The aim of this search is to find which of 10 films that contain carbon has an electron affinity of 1.928 eV, within 0.100 eV. The electron affinity is calculated with HSE06@PBE in GPAW for one candidate at a time. The crystal structures used here had been relaxed beforehand with PBEsol. Earlier calculations give the band gap for each candidate, as shown in the following table.

```
candidate       crystal structure             film  band gap (eV)
BPC2(110)                  P222_1            8.6 Å           0.86
ZrSiC2(10-10)              P6_3mc            8.6 Å           0.78
Al2CS(11-20)                 P3m1            3.4 Å           2.73
BaP2C(10-10)                 R-3m            9.0 Å           1.41
SiC(10-10)                 P6_3mc  8.0 Å, H-capped           3.77
LiC(010)                     Immm           12.1 Å           3.99
BC2N(110)                  P222_1            5.1 Å           2.48
Si3SnC4(11-20)               P3m1            8.0 Å           1.02
NaC(110)                 I4_1/acd           11.9 Å           4.42
CsCNO(001)                   Pnma           11.2 Å           5.68
```

Among films that contain carbon, earlier results show that those with a larger band gap mostly have a smaller electron affinity. This trend guided the choice of candidates.

1. The search begins with NaC(110), for which the calculation gives 1.455 eV.
2. Since the result lies below the target, the next candidate should have a smaller band gap. This is SiC(10-10), with 3.77 eV, and its calculation gives 1.868 eV.

With this result the search is complete: this crystal is the one that was looked for, and it took two runs to find it.